For LaLuMgO4 (I4mm), the pressure is varied until the band gap is within 0.01 eV of 2.75 eV. The runs use PBEsol+D3 in GPAW. Before the present calculations, each structure was relaxed with r2SCAN. The available settings are limited to 0, 3, 6, 9 and 12 GPa.

At 12 GPa, the first calculation gives 2.73 eV. Starting from an extreme setting gave a value that is too low. That leaves settings on one side only, and the next run, with 9 GPa, gives 2.75 eV. The result lies close enough to the target of 2.75 eV, so no further run is needed.